The question addressed here is which of 11 crystals of two elements has a net spin moment per atom of 2.516 μB, within 0.070 μB. The net spin moment per atom is calculated with LDA in PySCF, one candidate at a time. Prior to these calculations, all structures were relaxed with PBE. The following table lists the density of states near the Fermi level of the candidates, taken from earlier calculations.

```
candidate    structure  DOS within 0.2 eV of the Fermi level (states/eV per atom)
MnGa            P4/mmm                                                      0.498
TmN          rock salt                                                      3.785
DyBi         rock salt                                                      3.490
PrN          rock salt                                                      3.377
FeSi          P6_3/mmc                                                      1.034
DyBi         CsCl type                                                      5.157
GdCo5           P6/mmm                                                      1.631
LaCo5           P6/mmm                                                      1.660
CoRu         CsCl type                                                      1.857
TbTe           WC type                                                      3.943
FeSi       zinc blende                                                      1.631
```

Among crystals of two elements, a higher density of states near the Fermi level has mostly gone with a larger net spin moment per atom in earlier results, and the search makes use of this. Starting with FeSi (P6_3/mmc), the calculation gives a net spin moment per atom of 0.776 μB. As the value falls short of the target, the next candidate is chosen with a higher density of states near the Fermi level. This is TmN (3.785 states/eV per atom), which yields 0.989 μB. Since the value is too low, a candidate with a higher density of states near the Fermi level follows, namely DyBi (CsCl type) with 5.157 states/eV per atom. The calculation gives 2.547 μB. This identifies the crystal sought, after three runs.